The task is to find the biaxial strain in the (0001) plane at which LaAlO3 (R-3c) has a band gap of 3.393 eV, to within 0.030 eV. I use PBEsol+D3(BJ) in SIESTA for the runs. Calculations can be run at -4.5, -3, -1.5 and 0 %, but not at values in between or beyond these.

The first run, at 0 %, gives 3.812 eV.
Because the first run, at the end of the range, gave a value that was too high, I could only move in one direction. I chose −1.5 % and obtained 3.667 eV.
Drawing a straight line through the last two points, I expect the target at about −4.3 %. The run at −4.5 %, the nearest setting, gives 3.266 eV.
The straight line through the last two results crosses the target at about −3.5 %. At the nearest setting, −3 %, I get 3.394 eV.
With that, the target is met and no further runs are needed.